At which strain along [001] under uniaxial stress does the minimum direct gap of HfGeO4 (Cmmm) reach 1.47 eV, within 0.01 eV? Calculations with PBE in GPAW answer the question. Calculations are available only at -2.4, -1.6, -0.8 and 0 %.

At 0 %, the first calculation gives 1.44 eV.

At the first setting, which lies at the edge of the range, the value was too low. The search continues on the only side left, with -1.6 %, and the result is 1.51 eV.

A straight line through the last two runs reaches the target at about -0.69 %. The nearest available setting is -0.8 %, which gives 1.47 eV.

The target is reached within the tolerance, and the search finishes here.